We look for the biaxial strain in the (0001) plane at which SiC (wurtzite) has a mean nearest-neighbour distance of 1.8908 Å. A deviation of up to 0.0005 Å is accepted. Each run is an EDIP calculation with LAMMPS 22 Jul 2025. Runs can be done at -1.5, 0, +1.5 and +3 % and nowhere else. Any answer has to come from one of these settings.

We start at 0 %. The result is 1.8890 Å. The search stands at a value that is too low. It is known that stretching a crystal usually moves its atoms apart. Following that, the next setting is +1.5 %. It gives 1.8894 Å.

The direction was right, but the step was too small. The next run is at +3 %, and it gives 1.8906 Å. That is close enough to 1.8908 Å. We stop after three runs.